# Searching crystals that contain carbon for a target density

This memo tracks a search through 11 crystals that contain carbon for a density of 10.8 g/cm³, within 0.1 g/cm³. Each candidate is run separately with PBE+D3(BJ) in GPAW.

For reference, the known values of mean atomic mass are:

```
candidate	structure	mean atomic mass (u)
TaSbC2	R3m	82
GeSnCO	P3m1	55
As2TeC2	P-3m1	60
SiGe3C2O4	C2	33
BaCO3	R3m	39
Si4PbC5	I-4	38
GeC3	Pmm2	27
ZnCO3	R-3c	25
Nb2CS2	P-3m1	52
Si6GeC5	P31m	25
WTeC	Cmc2_1	108
```

Within crystals that contain carbon, the density is mostly higher when the mean atomic mass is higher, based on earlier results. We lean on that here.

1. We start with GeC3. Its density is 3.9 g/cm³.
2. Too low. Next is WTeC, whose mean atomic mass is higher at 108 u, and it gives 10.8 g/cm³.

That matches the target of 10.8 g/cm³, and the search ends with this crystal.